I wanted to know at which pressure the lattice parameter c of SiGeO4 (Imm2) would come to 9.4181 Å, within 0.0200 Å. This was worked out with PBEsol calculations in GPAW. For this question, the available settings were 0, 2.5, 5 and 7.5 GPa, and each run used one of these values.

A first run was made at 5 GPa. It gave 9.1207 Å. At this point the value was too low. From physics, pressure usually shortens the lattice parameters. Following this, 2.5 GPa was run next and gave 9.2836 Å. From a straight line through the two most recent runs, the target lay at about 0.4 GPa. The next run was made at 0 GPa, the nearest available setting, and gave 9.4217 Å. As this was close enough to 9.4181 Å, the search was finished.

Every calculation mentioned so far is shown in the table below, listed in the order in which it was run.

| pressure (GPa) | c (Å) |
|---|---|
| 5 | 9.1207 |
| 2.5 | 9.2836 |
| 0 | 9.4217 |